To find which of 11 crystals of space group Pmmm that contain platinum has a formation energy of −0.37 eV/atom within 0.03 eV/atom, candidates are calculated one at a time with r2SCAN in GPAW.

Earlier calculations provide the volume per atom for all candidates, shown in the table.

| candidate | volume per atom (Å³) |
|---|---|
| TiPtSi2 | 14.2 |
| AlCuAgPt | 14.5 |
| AlNiAgPt | 14.0 |
| AlAgPtRh | 15.0 |
| NiPtIr2 | 13.7 |
| Mg3PtTe2Se2 | 22.7 |
| Hf2AlPt | 18.2 |
| NiPtRu2 | 13.4 |
| Hf4AlGaPt2 | 18.1 |
| Hf2GaPt | 18.0 |
| FeCoPdPt | 13.7 |

Among crystals of space group Pmmm that contain platinum, a larger volume per atom has mostly gone with a lower formation energy in earlier results, and the search uses this as a guide.

The search starts with Hf2GaPt, whose formation energy comes out as −0.70 eV/atom. Too low, so AlAgPtRh is tried next, with a smaller volume per atom of 15.0 Å³. Its result is −0.41 eV/atom. A straight line through the last two results puts the target at a volume per atom of about 14.6 Å³. Among the crystals left, AlCuAgPt comes nearest, at 14.5 Å³, and gives −0.37 eV/atom. That matches the target of −0.37 eV/atom, and the search stops with this crystal.